The aim was to identify, among 13 crystals of space group C2/m, a crystal whose volume per atom is 8.589 Å³ to within 0.500 Å³, with each candidate calculated in turn by PBEsol in the unnamed plane-wave code.

The following table lists the mean atomic mass, already known, for each of the candidates.

| candidate | mean atomic mass (u) |
|---|---|
| Co4Pd | 68.43 |
| Sr2MgB2S6 | 37.59 |
| NbW4Mo | 154.04 |
| Mg6Se5S | 47.73 |
| Sc4CoIr7 | 132.02 |
| Ti3Al2N5 | 26.76 |
| Y2ScInN4 | 49.20 |
| NbInO4 | 45.29 |
| Pb2SO5 | 65.81 |
| LaZrC4 | 46.36 |
| Zn2CdC3N6 | 30.27 |
| SnPb3S4 | 108.57 |
| CdSn5S6 | 74.86 |

In earlier results for crystals of space group C2/m, crystals with a higher mean atomic mass mostly had a larger volume per atom as well, which guides the selection here. Calculated first, Co4Pd has a volume per atom of 11.369 Å³. With the result above the target, we turned to LaZrC4, whose mean atomic mass of 46.36 u is lower, and found 13.312 Å³. For LaZrC4, the result moved away from the target rather than toward it, indicating that more than the mean atomic mass is at play. Being too high, this led us to a candidate with a lower mean atomic mass, namely Ti3Al2N5 (26.76 u), for which the calculation gives 8.938 Å³. The search therefore ends with this crystal, which is the one that was sought.